**InAgS2 (Pna2_1): adjusting thickness of a film with (010) faces to reach a set mean nearest-neighbour distance**

Goal: a mean nearest-neighbour distance of 2.409 Å (within 0.003 Å) for InAgS2 (Pna2_1), reached by changing the thickness of a film with (010) faces. Calculations were done with PET-MAD-S 1.6+D3(BJ) in UPET. Calculations could be set up at 4.1, 8.2, 12.3 and 16.3 Å and at no other settings.

Starting at 12.3 Å, we obtained 2.457 Å. Too high. With only one point the direction was unclear, so we ran a second calculation at 16.3 Å, which gave 2.463 Å. This moved away from the target. We went to the other side, to 8.2 Å, and got 2.443 Å. The change was in the right direction and not large enough, so the next run went further, to 4.1 Å, giving 2.410 Å. This was within the tolerance, so the search ended after four runs.